The aim is to find which of 10 crystals that contain bismuth has a longitudinal speed of sound of 6.217 km/s, within 0.100 km/s. The longitudinal speed of sound is calculated for one candidate at a time with SevenNet-0+D3(BJ) in SevenNet 0.13.0.

The following table gives the known mean atomic mass of each candidate.

```
candidate    structure  mean atomic mass (u)
In2BiSb          P-4m2                 140.1
Sc3BiO6             R3                  44.0
NaSn2BiO6       P4/mmm                  56.5
LaGd3Pt4Bi4      P-43m                 185.6
In4BiSb3         P-4m2                 129.2
InCdBiTe           R3m                 141.0
LaGa2BiO6           R3                  58.3
LiTi2BiO6       P4/mmm                  40.8
NaZr2BiO6       P4/mmm                  51.0
Ga4BiSb3         P-4m2                 106.6
```

The candidates are crystals that contain bismuth. For such crystals that contain bismuth, earlier results link a higher mean atomic mass with a lower longitudinal speed of sound in most cases. The choice relies on this link. The search starts with LaGa2BiO6, which gives 5.303 km/s. Below target. Next is Sc3BiO6, chosen for its lower mean atomic mass (44.0 u), with the result 6.226 km/s. This is within the tolerance. The search ends after two runs with this crystal.